### Dependence of the distance to the site's neighbours of Ca3ZnCu2O6 (P2/m) on share of O replaced by N

At which share of O replaced by N does Ca3ZnCu2O6 (P2/m) reach a distance to the site's neighbours of 1.887 Å, within 0.003 Å? This is determined by calculations with PET-OMat-S in UPET. The data set contains runs at 0, 4.17, 8.33 and 16.67 % and at no other settings.

Run 1: 16.67 %, result 1.757 Å. The search started at an end of the setting range. That run gave a value below the target, so the remaining candidates all lie on one side of it. 4.17 % is next and gives 1.887 Å. This value meets the target within the tolerance, and the search is finished after two runs.